The band gap of MgCO3 (R-3c) should come to 5.002 eV, within 0.005 eV. Runs with PBEsol in VASP 6.6.1 search for the pressure that gives it. We can run at 0, 3, 6 and 9 GPa only.

The search starts at 0 GPa, which gives 4.964 eV. The opening run took the outermost setting and fell short of the target. This leaves a single direction open. Moving to 6 GPa gives 5.031 eV. Drawing a straight line through the last two results puts the target near 3.4 GPa. The closest available setting is 3 GPa, which gives 4.999 eV. This meets the target of 5.002 eV within tolerance, and no further runs are needed.